Goal for InTe (I4/mcm): find the share of In replaced by Ga at which its mean nearest-neighbour distance reaches 3.021 Å, within 0.006 Å. We calculate this with PET-MAD-S 1.6 in UPET. The available settings are limited to 0, 25, 50, 75 and 100 %, and the answer must be sought among these.

Run 1 at 100 % gives 2.829 Å. First run was at the edge of the available settings, and the value fell short. That leaves only settings on one side to try. Running 50 % next: 2.885 Å. Still not there, though the direction is right. At 25 % we get 3.018 Å. That matches 3.021 Å within the tolerance. Search finished.